### Which crystal fits? A target surface energy among films with (001) faces that contain antimony

This search covers 11 films with (001) faces that contain antimony. The goal is a surface energy of 0.310 J/m², within 0.030 J/m². Candidates are calculated one at a time with PBEsol in VASP 6.6.1.

The table below lists the mean nearest-neighbour distance of each candidate from earlier calculations.

| candidate | crystal structure | film | mean nearest-neighbour distance (Å) |
|---|---|---|---|
| NiSbS(001) | P2_13 | 5.9 Å | 2.318 |
| RhSbS(001) | P2_13 | 12.0 Å | 2.400 |
| PdSbSe(001) | P2_13 | 9.5 Å | 2.561 |
| ZrSb(001) | P2_13 | 5.6 Å | 2.940 |
| BiSb(001) | P2/m | 12.8 Å | 2.947 |
| SbTe2I(001) | Pmma | 5.7 Å | 2.971 |
| NaMgSb(001) | P4/nmm | 7.6 Å | 3.059 |
| CrSb2(001) | Pnnm | 4.7 Å | 2.623 |
| Ni3Sn2Sb2(001) | C2/m | 10.2 Å | 2.542 |
| PtSb2(001) | Pa-3 | 9.7 Å | 2.615 |
| Ni2PdSb4(001) | C2/m | 10.6 Å | 2.553 |

Among films with (001) faces that contain antimony, a larger mean nearest-neighbour distance mostly goes with a lower surface energy. This is known from earlier results. It guides the choice of candidates.

We begin with RhSbS(001), which gives 1.163 J/m². We are above the target. Next is SbTe2I(001), with a larger mean nearest-neighbour distance of 2.971 Å. Its result is 0.275 J/m². The last two results give a linear estimate. The target should lie at a mean nearest-neighbour distance of about 2.948 Å. Among those left, BiSb(001) is closest at 2.947 Å. It yields 0.297 J/m². This is the crystal we were looking for. The search stops here.